The question is which of 15 crystals of space group P31m has a density of 4.538 g/cm³, within 0.090 g/cm³. The density is calculated for one candidate at a time with PET-OMat-S+D3(BJ) in UPET 0.3.1.

The following table lists each candidate with its mean atomic mass.

```
candidate	mean atomic mass (u)
Mg5Cd6HgTe6S6	81.4
Ga6In6TeSe5S6	75.9
Al3Ga3Sb3As2P	69.7
Cd6TeS5	80.2
Zn6P3BrCl2	53.0
Mg2Zn3SnSe3S3	58.0
AlGa3In2N6	45.8
Pt3Se5S	112.5
Cd3Te2S	104.1
Ga6In6Te5SeS6	84.0
Al2GaB3P3N3	24.3
Mg3Si2SnN6	27.7
ZrTi2Zn3N6	38.9
Zn6P3Br2Cl	56.7
Sc2Al3InN6	30.8
```

For crystals of space group P31m, the mean atomic mass and the density tend to rise together. A higher mean atomic mass usually means a higher density. The search uses this pattern.

The first candidate is Ga6In6Te5SeS6. Its density comes out as 5.057 g/cm³. This is above the target. The next candidate should have a lower mean atomic mass. The choice is Ga6In6TeSe5S6 (75.9 u), which gives 4.890 g/cm³. The last two results, joined by a straight line, suggest a mean atomic mass of about 58.8 u. Among those left, Mg2Zn3SnSe3S3 (58.0 u) is closest, and it gives 4.058 g/cm³. If the last two results are joined by a straight line, the target corresponds to a mean atomic mass of roughly 68.3 u. Among those not yet calculated, Al3Ga3Sb3As2P (69.7 u) is nearest, and the result is 4.592 g/cm³. This crystal meets the target of 4.538 g/cm³. The search ends here.